The aim is to find, among 14 crystals of three elements, a crystal whose band gap is 4.051 eV, to within 0.100 eV. Candidates are calculated one after the other using PBE in GPAW 26.7.0 with local orbitals. The structures used here come from an earlier relaxation with PBEsol.

Each candidate's mean atomic mass is already available, as listed here.

| candidate | mean atomic mass (u) |
|---|---|
| Ge2SiN4 (Pm) | 33 |
| GaIn3Sb4 (Pmm2) | 113 |
| In2ICl (C2/m) | 98 |
| MgSc2S4 (spinel) | 35 |
| TiSi3C4 (P3m1) | 23 |
| Zr4Ge3Sn (P3m1) | 88 |
| In2CO (P-6m2) | 64 |
| Li4GeO4 (P-1) | 18 |
| TaNb2N3 (P-3m1) | 68 |
| Li2VS2 (Fmm2) | 26 |
| V2PbO6 (Pnma) | 45 |
| Ga3AsP2 (Cm) | 58 |
| ZnGa2Se4 (I-4) | 74 |
| ZnBeS2 (P-4m2) | 35 |

Earlier results for crystals of three elements show that those with a higher mean atomic mass mostly have a smaller band gap, which helps guide the choice.

1. First up is GaIn3Sb4, with a result of 0.000 eV.
2. Since the result is below the target, a crystal with a lower mean atomic mass comes next. TiSi3C4, at 23 u, gives 1.109 eV.
3. That is too low, so the next candidate has a lower mean atomic mass: Li4GeO4, with 18 u. It gives 4.119 eV.

The result falls within the tolerance, so this crystal is the answer and no more candidates need checking.